Among 9 crystals that contain copper, which one has a density of 4.5 g/cm³? The tolerance is 0.2 g/cm³. Candidates are calculated one after another with PET-MAD-S 1.6 in UPET. The known mean atomic mass of each candidate is given in the following table.

```json
[
  {"candidate": "Ba2Tl2CuO6", "structure": "Cmce", "mean atomic mass (u)": 77},
  {"candidate": "BaGaCuF6", "structure": "P312", "mean atomic mass (u)": 43},
  {"candidate": "TiCu", "structure": "P4/nmm", "mean atomic mass (u)": 56},
  {"candidate": "LiCuCl2", "structure": "P4/mmm", "mean atomic mass (u)": 35},
  {"candidate": "InCuAuSn", "structure": "P3m1", "mean atomic mass (u)": 124},
  {"candidate": "CuO", "structure": "P4_2/mnm", "mean atomic mass (u)": 40},
  {"candidate": "CuSeS", "structure": "Pca2_1", "mean atomic mass (u)": 58},
  {"candidate": "Na2CuBr2Cl", "structure": "P3m1", "mean atomic mass (u)": 51},
  {"candidate": "LiAl2Cu", "structure": "P-3m1", "mean atomic mass (u)": 31}
]
```

Among crystals that contain copper, a higher mean atomic mass mostly goes with a higher density. The search uses this rule to choose the next candidate.

The calculation for LiAl2Cu comes first. It yields 2.8 g/cm³.

This is too low. A crystal with a higher mean atomic mass is next: TiCu, with 56 u. It gives 6.5 g/cm³.

From a linear estimate through the last two points, the target lies at a mean atomic mass of about 42 u. BaGaCuF6, at 43 u, comes closest and returns 4.5 g/cm³.

This is the crystal that was looked for. No further candidates need to be checked.